At what biaxial strain in the (001) plane does the density of KLaC2O6 (Cm) reach 3.64 g/cm³, to within 0.01 g/cm³? We answer this with calculations using PET-MAD-S 1.6 in UPET 0.3.1. The setting cannot be varied freely here, because results can be obtained at -1.5, 0, +1.5 and +3 % and at no other values.

We begin at +3 % and obtain 3.58 g/cm³. At this stage the value is too low. It is known that stretching a crystal usually lowers its density, and so the setting 0 % should bring the value closer to the target. The run gives 3.69 g/cm³. From a linear estimate through the last two runs, the target should lie near +1.4 %. The closest setting on offer is +1.5 %, which gives 3.64 g/cm³. The result is within the tolerance of the target, so we stop here, having made three runs.